The question is which of 11 films with (101) faces has an ionisation energy of 5.74 eV, within 0.20 eV. The ionisation energy is calculated for one candidate at a time with r2SCAN in the unnamed plane-wave code.

From earlier calculations, the band gap of each candidate is already known:

```
candidate	crystal structure	film	band gap (eV)
CO2(101)	P4_12_12	9.9 Å	5.48
Bi2TeO2(101)	I4/mmm	3.8 Å	1.09
SrB2C2(101)	I4/mcm	8.9 Å	0.60
SrAlGaSe4(101)	P4/nbm	7.2 Å	2.45
GeO2(101)	P4_12_12	8.2 Å	4.04
BiVO4(101)	I4_1/a	14.0 Å	2.69
ZrSO(101)	P4/nmm	9.3 Å	1.66
SrAlGaS4(101)	P4/nbm	9.2 Å	3.01
HfGeO4(101)	I4_1/a	13.2 Å	4.13
HfO2(101)	P4_2/nmc	11.9 Å	4.79
ZrO2(101)	P4_2/nmc	11.8 Å	4.18
```

Since earlier results for films with (101) faces show that a larger band gap mostly comes with a higher ionisation energy, that relation is used to decide which candidate to try.

1. Starting with SrB2C2(101), the calculation gives 3.57 eV.
2. That is too low, so the next candidate should have a band gap that is larger: SrAlGaSe4(101), with 2.45 eV. It gives 5.92 eV.

Since this meets the target value 5.74 eV, the search is finished.